## Finding a target volume per atom among crystals that contain molybdenum

Question: which of 9 crystals that contain molybdenum has a volume per atom of 18.40 Å³, within 0.20 Å³? The volume per atom is calculated with PBE in the unnamed code, one candidate at a time.

Known beforehand: the mean atomic mass of every candidate.

| candidate | structure | mean atomic mass (u) |
|---|---|---|
| Mo2Se2S | P2_1/m | 76.38 |
| Rh3Mo4 | Pm-3m | 98.93 |
| BaPdMo2 | R-3m | 108.91 |
| MoS | CsCl type | 64.00 |
| Mo3H | I4/mmm | 72.21 |
| TiMo2Ge6 | I4/mmm | 75.06 |
| GaMo | Fd-3m | 82.84 |
| OsMo2 | P6/mmm | 127.38 |
| Mo3Ge2 | P4/nmm | 86.62 |

Among crystals that contain molybdenum, earlier results link the two properties. When the mean atomic mass is higher, the volume per atom is mostly larger. The choice follows this.

1. The first candidate is Mo3H. Its volume per atom comes out at 12.55 Å³.
2. Since the result is too low, the next candidate has a higher mean atomic mass. This is Rh3Mo4, with 98.93 u. Its result: 18.20 Å³.

That is close enough to 18.40 Å³. This crystal is the answer.